This part records a search among 15 crystals of space group P4/mmm for a heat capacity at 300 K of 24.4 J/(K·mol of atoms), within 0.2 J/(K·mol of atoms). Each candidate was calculated on its own with r2SCAN in VASP 6.6.1. Each candidate's mean nearest-neighbour distance is known from earlier calculations and is given in the following table.

```
candidate	mean nearest-neighbour distance (Å)
TaRh	2.786
SrAuO2	2.265
TiGaN2	2.105
TaPd	2.801
K2NiCl4	2.484
TiAlN2	2.071
CaCdF4	2.349
SrCuO2	2.121
SrAgO2	2.249
MnFe	2.430
K2PdCl4	2.578
K2PtCl4	2.577
TiAl	2.814
VGa	2.632
CaPbF4	2.423
```

The choice of candidates follows earlier results for crystals of space group P4/mmm: there, those whose mean nearest-neighbour distance is larger mostly have a heat capacity at 300 K that is higher as well.

The search began with K2PdCl4, which gave a heat capacity at 300 K of 24.8 J/(K·mol of atoms). That is too high, so I moved to a crystal with a smaller mean nearest-neighbour distance: K2NiCl4, at 2.484 Å. It gave 24.4 J/(K·mol of atoms). With this result within the tolerance, the search is over after two runs, and this is the crystal I was after.